### Dependence of the in-plane stress of MnFe3Ni4 (P2/m) on biaxial strain in the (001) plane

The biaxial strain in the (001) plane required for MnFe3Ni4 (P2/m) to have an in-plane stress of 2.21 GPa, within a tolerance of 0.30 GPa, is found through a series of CHGNet 0.3.0 calculations in the chgnet package. Runs can be carried out at -1.5, -0.75, +0.75 and +1.5 %, and at no other setting.

The first run, at -1.5 %, gives -2.88 GPa. It is known that more stretching needs more tensile stress. As the result so far is too low, the search moves to +0.75 %, where the value is 1.32 GPa.

By a linear estimate through the last two points, the target lies at about +1.23 %. The next run therefore uses +1.5 % and gives 2.70 GPa. No setting in the available range achieves the target of 2.21 GPa within the tolerance. The results for +0.75 % and +1.5 %, which are neighbours, lie on either side of it. The nearer of the two is +1.5 %, at 2.70 GPa, and a straight line through both results crosses the target at approximately +1.23 %.